Target band gap of ZrHfPb2O6 (R3m): determination of the strain along [0001] under uniaxial stress

At which strain along [0001] under uniaxial stress does the band gap of ZrHfPb2O6 (R3m) reach 5.357 eV, within 0.004 eV? Calculations with GLLB-SC in GPAW 26.7.0 answer this. All calculations use structures relaxed earlier with r2SCAN. Runs can be performed at -0.8, 0, +0.8 and +1.6 % and at no other setting.

The search begins at 0 %, giving 5.302 eV. Too low. One run gives no direction, so a second is made at +0.8 %: 5.330 eV. By a straight line through the last two results, the target lies at about +1.57 %. Run at the nearest setting, +1.6 %: 5.355 eV. The result is within the tolerance, so the search stops here, after three runs.